# Setting the density of BN (zinc blende) by biaxial strain in the (001) plane

Which biaxial strain in the (001) plane gives BN (zinc blende) a density of 3.541 g/cm³? A deviation of up to 0.006 g/cm³ is accepted. The density is calculated with GFN1-xTB in tblite. The available settings are -2.4, -1.6, -0.8 and 0 %. No others can be computed.

A first calculation at -1.6 % gives 3.581 g/cm³.

The value so far is too high. Since stretching a crystal usually lowers its density, the next setting is 0 %. It gives 3.498 g/cm³.

By a linear estimate, the target lies at about -0.83 %. The closest available setting is -0.8 %, and it gives 3.539 g/cm³.

The target is met at -0.8 %, with 3.539 g/cm³. That took three runs in total.